Density of states near the Fermi level screening of films that contain cobalt against a target value

Which of 9 films that contain cobalt has a density of states near the Fermi level of 0.7 states/eV per atom, within 0.1 states/eV per atom? To answer this, candidates are calculated one after another using PBEsol in VASP 6.6.1. The candidates and their mean nearest-neighbour distance, as obtained in earlier calculations, are tabulated below.

| candidate | crystal structure | film | mean nearest-neighbour distance (Å) |
|---|---|---|---|
| CoNiSi4(100) | Pmmn | 5.7 Å | 2.293 |
| CoNi2Si6(10-10) | P-3m1 | 6.5 Å | 2.278 |
| FeCo2Pt(110) | – | 8 Å, Pt at the surface | 2.413 |
| Al4CoPtRu2(110) | P4/mmm | 4.2 Å | 2.484 |
| FeCo(010) | Cmmm | 16.0 Å | 2.394 |
| CoNi2IrSi8(100) | – | 8 Å, Ir at the surface | 2.306 |
| Fe4Co(110) | I4/m | 4.4 Å | 2.382 |
| Al2CoCu3(11-20) | R-3m | 5.8 Å | 2.327 |
| Al3CoCu(11-20) | P3m1 | 4.0 Å | 2.393 |

Previous results show a tendency, within films that contain cobalt, for a larger mean nearest-neighbour distance to go with a higher density of states near the Fermi level. This informs the order in which candidates are examined. First to be calculated is CoNi2Si6(10-10), with a density of states near the Fermi level of 0.5 states/eV per atom. Since the result is below the target, Al2CoCu3(11-20) is chosen next for its larger mean nearest-neighbour distance of 2.327 Å. Its result is 0.7 states/eV per atom. This meets the target of 0.7 states/eV per atom to within tolerance, and the search among the crystals ends.